This memo records a search for the strain along [100] under uniaxial stress at which NiCu3 (I4/mmm) reaches a transverse strain of 0.9 %, give or take 0.1 %. All runs use r2SCAN in VASP 6.6.1. Runs are available only at -2, -1, +1 and +2 %.

Starting point: +1 %, with a result of -0.4 %. Status: the value is too low. From physics, a crystal that is stretched in one direction usually shrinks across it. I therefore ran -2 % next, which returned 0.9 %. That meets the target within tolerance. I ended the search after two runs.